## The electron affinity across sheets that contain silicon: looking for a given value

Which of 8 sheets that contain silicon has an electron affinity of 5.451 eV, within 0.030 eV? To find out, I calculated the electron affinity for one candidate at a time. I used PBEsol+D3(BJ) in SIESTA. We begin with known values. The following table gives the band gap of each candidate from earlier calculations.

| candidate | band gap (eV) |
|---|---|
| SiGeSn2Se4S4 | 0.40 |
| SiGeSn2Se6S2 | 0.36 |
| Cd3SiPb2Cl18 | 1.27 |
| SiGeSn2S8 | 0.68 |
| Zn3SiPb2Cl18 | 1.30 |
| Hg3SiPb2Cl18 | 1.12 |
| Mg3SiPb2Cl18 | 1.42 |
| SiGeSn2Se2S6 | 0.50 |

We use a trend to guide the search. For sheets that contain silicon, earlier results link a larger band gap to a larger electron affinity in most cases. The first crystal to be calculated is Mg3SiPb2Cl18. It gives 6.252 eV. This is too high. The next choice is SiGeSn2Se4S4, which has a smaller band gap of 0.40 eV. Its result is 5.560 eV. The last result is above the target. So I looked for a smaller band gap. SiGeSn2Se6S2 has a band gap of 0.36 eV and gives 5.469 eV. The target of 5.451 eV is met within the tolerance. The search over crystals took three runs.